One at a time, 17 crystals of space group Cmmm are calculated with SevenNet-l3i5 in SevenNet until one has a volume per atom of 9.4 Å³, within 0.6 Å³. Each candidate's mean atomic mass is known beforehand. The values are as follows.

```
candidate      mean atomic mass (u)
Li2CoCl4                       30.7
NbAsO4                         38.6
MgZnBr4                        68.2
La3TaO7                        64.5
Ba3Ti2SnO9                     51.4
HfTi2NbO8                      41.3
TaMo3                         117.2
TiMnO4                         27.8
BiVO4                          54.0
Ba3MgSi8                       55.1
TiSnO4                         38.4
HfSi2SnO8                      40.1
ZrHfSi2O8                      37.8
Ba3Zr2SnO9                     57.1
Al8CoNiRh2Ru4                  59.0
Ti4CN3                         30.7
W2SO9                          45.3
```

Earlier results suggest a rule for crystals of space group Cmmm. Those with a higher mean atomic mass mostly show a larger volume per atom, and the next candidate is picked accordingly.

The search starts with ZrHfSi2O8, whose volume per atom comes out at 10.5 Å³. Above the target, so the search moves to a lower mean atomic mass. Ti4CN3, with 30.7 u, gives 9.8 Å³. This crystal is the one sought. The search is complete after two runs.